The task is to find the biaxial strain in the (100) plane giving Pb8TeSe7 (C2/m) a mean nearest-neighbour distance of 3.071 Å, to within 0.002 Å. Runs are done with r2SCAN in VASP. The available settings are limited to -2, -1, 0, +1 and +2 %.

We start at +1 % and obtain 3.102 Å.

The value so far is too high. Since stretching a crystal usually moves its atoms apart, the next run used 0 %, which gave 3.093 Å.

A straight line through the last two runs reaches the target at about −2.4 %. The nearest available setting, −2 %, gives 3.072 Å.

This is close enough to the target, and the search ends after three runs.